Runs with PBEsol in VASP 6.6.1 are to find the biaxial strain in the (11-20) plane at which the volume per atom of Mg2TeS (P3m1) is 27.03 Å³, within 0.05 Å³. Runs are possible only at -2, -1, 0, +1 and +2 %.

Beginning at 0 %: 27.50 Å³.

The result so far is too high, and stretching a crystal usually gives it more volume. −2 % is therefore next and gives 27.01 Å³.

The target of 27.03 Å³ is met within tolerance, so the search stops here.

Interpolated between the runs, the setting for exactly 27.03 Å³ is about −1.92 %.